For TaC (rock salt), the density depends on the share of Ta replaced by Mo. Using PET-MAD-S 1.6 in UPET 0.3.1, we search for the share of Ta replaced by Mo that gives 13.144 g/cm³, within 0.300 g/cm³. Consider only 0, 25, 50, 75 and 100 %, since runs at any other setting are not possible here.

The run at 75 % returns 10.138 g/cm³. The first value lies below the target. A second run at 100 % is needed to find the direction, and it yields 8.598 g/cm³. A linear estimate based on the last two runs gives about 26 %. At 25 %, the nearest available setting, the result is 13.073 g/cm³. This lies within the tolerance, and the search ends.